# Which of the crystals of space group P3_121 has the wanted maximum zone-centre phonon frequency without LO shift

Which of 10 crystals of space group P3_121 has a maximum zone-centre phonon frequency without LO shift of 391.19 cm⁻¹, within 40.00 cm⁻¹? To find out, we calculate the maximum zone-centre phonon frequency without LO shift with PBEsol in VASP for one candidate after another.

We already have the mean nearest-neighbour distance of every candidate from earlier calculations. These values are:

```
candidate  mean nearest-neighbour distance (Å)
Se                                       2.443
ZnF2                                     1.906
Al2O3                                    1.736
B2S3                                     1.805
InPO4                                    1.629
CO2                                      1.394
SiSe2                                    2.303
ZrO2                                     1.956
Te                                       2.911
CdF2                                     2.212
```

The choice is guided by what earlier results show for crystals of space group P3_121: where the mean nearest-neighbour distance is larger, the maximum zone-centre phonon frequency without LO shift is mostly lower.

1. First we calculate ZnF2, which gives 533.48 cm⁻¹.
2. The result lies above the target, so the search moves to a larger mean nearest-neighbour distance. ZrO2, at 1.956 Å, gives 921.65 cm⁻¹.
3. The result for ZrO2 moved away from the target, against the rule of thumb, so the mean nearest-neighbour distance is not all that counts. The search continues. Since the result exceeds the target, the next choice is Se, whose mean nearest-neighbour distance of 2.443 Å is larger. It yields 201.06 cm⁻¹.
4. A straight line through the two latest results meets the target at a mean nearest-neighbour distance of about 2.315 Å, so the next candidate is SiSe2, at 2.303 Å. It yields 428.39 cm⁻¹.

So this is the crystal that was looked for, and no further candidates need to be checked.